Here we search for one setting. What share of Pb replaced by Sn brings the Poisson's ratio of CaPb3 (Cu3Au type) to 0.4086? We accept any result within 0.0005. The runs use SevenNet 0.13.0 with SevenNet-l3i5. Our choice is limited to 0, 33.3, 66.7 and 100 %. Any other setting is outside what we can compute.

Our starting point is 33.3 %. There the value is 0.4058.

Too low. We need a second point to see which way the value moves. At 66.7 % it is 0.4089.

This is close enough to the target of 0.4086. We stop here.

For the exact target of 0.4086, interpolation between the runs gives about 63.5 %.